Sought: the biaxial strain in the (0001) plane at which AlN (wurtzite) has a band gap of 5.76 eV, within 0.03 eV. Calculations with HSE06@PBE in GPAW 26.7.0. Prior structure relaxation: PBEsol. Calculations can be run at -1, 0, +1 and +2 % and at no other settings.

Run 1 at +2 %: 5.09 eV. 0 % is tried next, as the first run, made at the outermost setting, came out too low and left settings on one side only. Result: 5.52 eV. By a straight line through the last two runs, the target lies at about -1.1 %. Run at -1 %, the nearest available: 5.75 eV. The search is complete after three runs, as this result lies within tolerance.